Among 10 crystals of space group P4/mmm, I'm looking for one whose longitudinal speed of sound comes to 6.21 km/s, within 0.04 km/s. Method: r2SCAN in the unnamed code, one candidate per run.

For each candidate, the mean nearest-neighbour distance from earlier calculations is as follows.

| candidate | mean nearest-neighbour distance (Å) |
|---|---|
| CaSn2PbO6 | 2.18 |
| SrCaS2 | 2.94 |
| AlRu2Ge | 2.58 |
| Li5ZrAs2N | 2.25 |
| NbMo | 2.78 |
| Al4GaIr5 | 2.60 |
| FeNiPd2 | 2.64 |
| In4CoPd | 2.69 |
| ZrTiPb2O6 | 2.16 |
| SrSn2PbO6 | 2.20 |

Among crystals of space group P4/mmm, a larger mean nearest-neighbour distance has mostly gone with a lower longitudinal speed of sound in earlier results, so the search uses that as a guide.

The first run is for In4CoPd: 4.07 km/s. Too low. Going to a smaller mean nearest-neighbour distance, I picked CaSn2PbO6 (2.18 Å), which gives 6.37 km/s. A linear estimate from the two most recent results suggests a mean nearest-neighbour distance of approximately 2.22 Å. The nearest remaining candidate is SrSn2PbO6, with 2.20 Å, which yields 6.21 km/s. SrSn2PbO6 meets the target of 6.21 km/s with 6.21 km/s, after three runs.